Searching crystals of space group F-43m for a given maximum zone-centre phonon frequency without LO shift

Among 11 crystals of space group F-43m, one is wanted with a maximum zone-centre phonon frequency without LO shift of 812 cm⁻¹, give or take 40 cm⁻¹. The maximum zone-centre phonon frequency without LO shift comes from PBE calculations in GPAW 26.7.0, run for one candidate at a time. For each candidate, the mean nearest-neighbour distance is known from earlier calculations:

```
candidate  mean nearest-neighbour distance (Å)
TiNiWMo                                   2.68
Hf5SiN8                                   2.02
ScZnAlPd                                  2.77
CsNaMnH6                                  1.96
Li2GaRh                                   2.60
GeCO4                                     1.44
LiMgAuPd                                  2.77
TaAlWMo                                   2.76
Zr5SiN8                                   2.02
Al5AuS8                                   2.36
Li2AlPd                                   2.65
```

The choice here is guided by earlier results for crystals of space group F-43m, where a larger mean nearest-neighbour distance has mostly come with a lower maximum zone-centre phonon frequency without LO shift.

The search starts with ScZnAlPd, which gives 250 cm⁻¹.

To bring the value up, a crystal with a smaller mean nearest-neighbour distance is needed. Al5AuS8, with a mean nearest-neighbour distance of 2.36 Å, gives 460 cm⁻¹.

Since the result is below the target, a crystal with a smaller mean nearest-neighbour distance comes next. Hf5SiN8, at 2.02 Å, gives 835 cm⁻¹.

That is close enough to 812 cm⁻¹, which makes this the crystal the search was after.